Which of 15 crystals of space group P-43m has a shear modulus of 80.93 GPa, to within 1.00 GPa? To find out, the shear modulus is calculated for one candidate at a time with PET-MAD-S 1.6 in UPET. For each candidate, the mean nearest-neighbour distance has already been calculated. Those values are as follows.

```
candidate    mean nearest-neighbour distance (Å)
In4AsN3                                    2.255
Li4Zn4SbP3                                 2.517
Zn4Te3Se                                   2.552
Al4SbAs3                                   2.502
NbCu3S4                                    2.327
Zr4PdPt3Ge4                                2.669
In4AsP3                                    2.572
AlGa3Bi4                                   2.755
Na5Ag3Se4                                  2.834
Ga4AsN3                                    2.055
Mg4CuAu3Sn4                                2.715
Mg3ZnSe4                                   2.512
Ga4Sb3P                                    2.513
Cs4SeS4                                    2.890
Ga4As3P                                    2.413
```

Earlier results for crystals of space group P-43m show that those with a larger mean nearest-neighbour distance mostly have a lower shear modulus, which helps to guide the choice.

1. Beginning with Na5Ag3Se4, we obtain a shear modulus of 16.61 GPa.
2. That is too low, so the next candidate should have a smaller mean nearest-neighbour distance: Ga4AsN3, with 2.055 Å. It gives 80.25 GPa.

This is the crystal being sought, so the search ends here.